The goal here is to find, among 9 crystals that contain aluminium, a crystal with a density of 5.11 g/cm³, within 0.10 g/cm³. Each candidate is calculated separately with PBE in VASP 6.6.1.

Here are the candidates with their mean atomic mass, which is known in advance.

```
candidate           mean atomic mass (u)
Ba2VAlO6 (P4/mmm)                   44.9
AlRu (WC type)                      64.0
Al3Pt (Cu3Au type)                  69.0
AlCo2Cu (P4/mmm)                    52.1
Ti6Al7Co3 (Pmm2)                    40.8
Al2Cd3Pt3 (Pmm2)                   122.1
YAlGa2O6 (R3)                       35.1
Al2B3P5 (R3m)                       24.1
Al2GaBN4 (I-4)                      23.8
```

We can narrow the search with a trend seen in earlier results for crystals that contain aluminium: those with a higher mean atomic mass mostly also have a higher density.

1. The search starts with AlRu, which gives 7.53 g/cm³.
2. That is too high. Moving to a lower mean atomic mass, we take YAlGa2O6, whose mean atomic mass is 35.1 u. Its result is 5.51 g/cm³.
3. The linear estimate from the last two results is a mean atomic mass of about 29.4 u. The closest remaining candidate is Al2B3P5, with 24.1 u, and it yields 2.64 g/cm³.

The search ends without finding the crystal. As the rule guiding the search and the results so far suggest, its mean atomic mass should be between 24.1 u and 35.1 u. No candidate that has not yet been tried lies in this interval. Of the crystals computed, YAlGa2O6 gave the closest value, 5.51 g/cm³.